Which pressure gives AlInP2 (R3m) a mean nearest-neighbour distance of 2.3980 Å, within 0.0010 Å? Runs with PBEsol in VASP are used to find it. Runs are available only at 0, 0.5, 1 and 2 GPa.

The search starts at 2 GPa. The result is 2.3884 Å. So far the result is too low. Because pressure usually brings the atoms closer together, the search moved to 1 GPa. That run gave 2.3977 Å. No further runs are needed. The tolerance is met.